The target is a density of 5.930 g/cm³, with a tolerance of 0.300 g/cm³. The candidates are 12 crystals of space group P6_3/mmc that contain nitrogen. The density comes from MACE-MPA-0 calculations in MACE, one crystal at a time. For all candidates, the mean atomic mass is known in advance. It is listed here.

| candidate | mean atomic mass (u) |
|---|---|
| LuN | 94 |
| Ti4AlN3 | 33 |
| InPb2N | 136 |
| BeReN2 | 56 |
| CaCN2 | 20 |
| MoN | 55 |
| Zr2CrN | 62 |
| ScN | 29 |
| Hf4AlN3 | 98 |
| InSn2N | 92 |
| LuTaN2 | 96 |
| Zr4AlN3 | 54 |

Within crystals of space group P6_3/mmc that contain nitrogen, the density is mostly higher where the mean atomic mass is higher. Earlier results show this trend. It guides which candidate comes next. The first candidate is BeReN2. Its density comes out at 11.108 g/cm³. The result is above the target. The next candidate should have a lower mean atomic mass. CaCN2, at 20 u, gives 2.214 g/cm³. A linear estimate from the last two results gives a mean atomic mass of about 35 u. The closest remaining candidate is Ti4AlN3, at 33 u. The result is 4.777 g/cm³. The value falls short. Moving to a higher mean atomic mass, the next candidate is Zr4AlN3 (54 u). It gives 6.258 g/cm³. This search ends with no crystal found. It used four runs. The wanted mean atomic mass is expected between 33 u and 54 u, based on the results and the search rule. The candidates not yet computed all fall outside that range. The best result is 6.258 g/cm³, obtained for Zr4AlN3.